Worked solution: matching the lattice parameter c of GaInSb2 (R3m) by choice of share of Sb replaced by As

Problem: at which share of Sb replaced by As does the lattice parameter c of GaInSb2 (R3m) reach 7.2101 Å, within 0.0300 Å? I answer this with PBEsol calculations in the unnamed code. I can only carry out calculations at 0, 16.7, 66.7, 83.3 and 100 % and at no other setting.

At 66.7 % I obtain 7.3971 Å. Since the result is too high and a single run shows no direction, I add a run at 16.7 %. It yields 7.6562 Å. Since the last step went the wrong way, I reverse and calculate at 83.3 %. The result is 7.2980 Å. A straight line through the last two runs reaches the target at about 100 %. The nearest available setting is 100 %, which gives 7.2195 Å. The result lies within the tolerance, and I end the search.